We determine the biaxial strain in the (0001) plane for which the volume per atom of Ga2TeSe (P6_3mc) comes to 28.23 Å³, within 0.06 Å³, by a sequence of calculations with rev-vdW-DF2 in VASP. At settings other than -1.6, -0.8, 0, +0.8 and +1.6 %, no runs could be done.

The first run, at 0 %, gives 27.89 Å³. It is known that stretching a crystal usually gives it more volume. With the current value too low, the search therefore moves to +0.8 %, where the result is 28.21 Å³. This result is close enough to the target of 28.23 Å³, so the search stops here, after two runs in total.